**Screening of crystals that contain carbon for a target Debye temperature**

Among 13 crystals that contain carbon, which one reaches a Debye temperature of 549.01 K within 10.00 K? PET-OMat-S calculations in UPET test one candidate at a time.

The following table lists the volume per atom for every candidate, taken from earlier calculations.

```
candidate	volume per atom (Å³)
Nb3WC2 (Cm)	13.846
HfTa3Al2C2 (P3m1)	15.024
SiC3 (P-4m2)	8.100
NbCrMo2C2 (P3m1)	12.344
Mo3SiC4 (P-43m)	12.336
Zr2CrCN2 (P-3m1)	11.278
Hf3CN2 (Immm)	11.970
Hf4NbC5 (I4/mmm)	12.280
SiGePbC (I2_12_12_1)	19.700
HfTa2C3 (P-3m1)	11.610
ZrHf2CN2 (P3m1)	12.157
Zr5Al2C3 (R-3m)	16.567
La4C2N5 (C2/m)	14.562
```

Earlier results for crystals that contain carbon show that those with a larger volume per atom mostly have a lower Debye temperature. This guides the choice among the candidates.

First comes Hf3CN2. Its Debye temperature is 497.30 K. The value is too low. With a smaller volume per atom of 11.278 Å³, Zr2CrCN2 is next and gives 704.10 K. Since the value lies above the target, HfTa2C3 is chosen next for its larger volume per atom of 11.610 Å³. It yields 540.52 K. Its result meets the target of 549.01 K within the tolerance, and the search among the crystals ends.